This search targets a density of 3.703 g/cm³, within 0.006 g/cm³, for KNbH3 (cubic perovskite). The variable is the biaxial strain in the (111) plane, and PET-OMAD-S calculations in UPET supply each value. Runs are available at -2, -1, 0, +1 and +2 % and at no other settings.

Starting at +2 %, we find 3.617 g/cm³. The current result is too low, and stretching a crystal usually lowers its density. The next run therefore uses +1 % and yields 3.656 g/cm³. A linear estimate places the target at about -0.2 %. Taking the nearest available setting, 0 %, we obtain 3.672 g/cm³. From the last two runs, a linear estimate gives about -1.9 %. The nearest setting we can use is -2 %, which yields 3.747 g/cm³. The two most recent runs define a straight line that meets the target at about -0.8 %. The run at -1 %, the nearest available setting, gives 3.705 g/cm³. This is within the tolerance of the target value, so the search ends.